**Strain along [110] under uniaxial stress as a route to a target mean nearest-neighbour distance in Nb2CoCu (P4/mmm)**

At what strain along [110] under uniaxial stress does the mean nearest-neighbour distance of Nb2CoCu (P4/mmm) reach 2.689 Å within 0.001 Å? Runs with PBE in VASP 6.6.1 settle this. Calculations are available only at -3, -2, -1 and 0 %, so the answer must be chosen from these settings.

At -1 %, the starting point, the result is 2.678 Å.

The value so far is too low. Since stretching a crystal usually moves its atoms apart, the next run uses 0 %, which gives 2.688 Å.

The target of 2.689 Å is thereby reached within the tolerance, after two runs in total.